Sought is the biaxial strain in the (001) plane at which IrRu3O8 (C2/m) has a density of 8.312 g/cm³ (within 0.006 g/cm³). Calculations with PBEsol in VASP are used for this. Runs may be carried out at -1.5, -0.75, 0, +0.75 and +1.5 %, and at no other settings.

The first run is made at +0.75 %, and 8.295 g/cm³ is obtained. It is known that stretching a crystal usually lowers its density. With the current value too low, the search was therefore moved to 0 %, which gave 8.324 g/cm³. A setting that meets the tolerance was not found. The results at 0 % and +0.75 %, which are neighbours among the available settings, lie on either side of 8.312 g/cm³, and the one at 0 % is closest, with 8.324 g/cm³. By linear interpolation, 8.312 g/cm³ would be reached at about +0.31 %.